## The density of states near the Fermi level of crystals that contain scandium: finding a match to a target

One at a time, 8 crystals that contain scandium are calculated with PBE+rVV10L in VASP until one has a density of states near the Fermi level of 0.189 states/eV per atom, within 0.008 states/eV per atom. Relaxation of the structures was done separately, with PBEsol.

Known values of mean atomic mass for the candidates:

```
candidate   structure  mean atomic mass (u)
Sc2AlP3         P-6m2                 34.97
Sc2AlAs3        P-6m2                 56.94
Sc2AlBi3        P-6m2                123.97
ScTaGa2As2       F222                 85.87
Sc2AlSb3        P-6m2                 80.36
La2ScRuO6      P4/mmm                 51.98
YScFe4          F-43m                 59.54
ScN         rock salt                 29.48
```

Among crystals that contain scandium, a higher mean atomic mass mostly goes with a higher density of states near the Fermi level, according to earlier results. The search uses this.

The search starts with La2ScRuO6: 0.290 states/eV per atom. This is more than the target, which points toward a lower mean atomic mass. Sc2AlP3, with 34.97 u, gives 0.186 states/eV per atom. The search therefore ends here with the crystal sought.